The question is which of 9 crystals that contain yttrium reaches a maximum zone-centre phonon frequency without LO shift of 546.6 cm⁻¹ within 20.0 cm⁻¹. Calculations with MACE-MPA-0 in MACE 0.3.16 address one candidate at a time.

The mean atomic mass of each candidate is already known:

| candidate | mean atomic mass (u) |
|---|---|
| Y3InN (Pm-3m) | 79.11 |
| YAg3Si2 (P6/mmm) | 78.11 |
| NaYBiI (P4/mmm) | 111.94 |
| Y4GaN5 (R-3m) | 49.54 |
| LaYTa2O8 (P2) | 59.81 |
| LaYAl2O6 (I-42m) | 37.78 |
| Y3ScNi4Sb4 (P-43m) | 86.12 |
| Y4BiAsO4 (C2/m) | 70.35 |
| YTaO4 (Pbcn) | 55.64 |

Guide for the choice: in earlier results on crystals that contain yttrium, those with a higher mean atomic mass mostly had a lower maximum zone-centre phonon frequency without LO shift.

LaYTa2O8 is calculated first: 762.5 cm⁻¹.

A candidate with a higher mean atomic mass should bring the value down. The next one is YAg3Si2, whose mean atomic mass is 78.11 u, and it gives 247.3 cm⁻¹.

By a linear estimate from the last two results, the target lies at about 67.48 u in mean atomic mass. Next is Y4BiAsO4 (70.35 u): 528.4 cm⁻¹.

This crystal is the one sought. Search complete.